Which of 11 crystals that contain nitrogen has a Debye temperature of 694.06 K, to within 10.00 K? To answer this, candidates are calculated one after another with PET-OMat-S, using UPET.

Earlier calculations give the following values of the volume per atom for the candidates.

\begin{tabular}{lr}
\hline
candidate & volume per atom (Å³) \\
\hline
Nb2Cr2CN (P4mm) & 11.578 \\
Ta5NbC2N4 (Cm) & 11.760 \\
YSc4N5 (I4/mmm) & 12.235 \\
Y2Sc5InN8 (Pm) & 12.517 \\
HfTaNb2N4 (Pmm2) & 11.042 \\
Sc6Al3GaIn2N12 (P-1) & 10.903 \\
AlIn6As2N5 (R3m) & 18.380 \\
Zr2NCl (P-6m2) & 15.352 \\
As3N5 (Imm2) & 11.807 \\
ZrHf2Cr3N6 (Amm2) & 10.609 \\
In8AsN7 (R3) & 16.191 \\
\hline
\end{tabular}

Within crystals that contain nitrogen, earlier results suggest that the Debye temperature is mostly lower where the volume per atom is larger. The candidates are chosen with this in mind. The search started from Ta5NbC2N4, for which the calculated Debye temperature is 531.92 K. Because the result is too low, a candidate with a smaller volume per atom followed, namely Sc6Al3GaIn2N12 with 10.903 Å³. The calculated value is 699.39 K. This crystal meets the requirement, and the search is accordingly closed.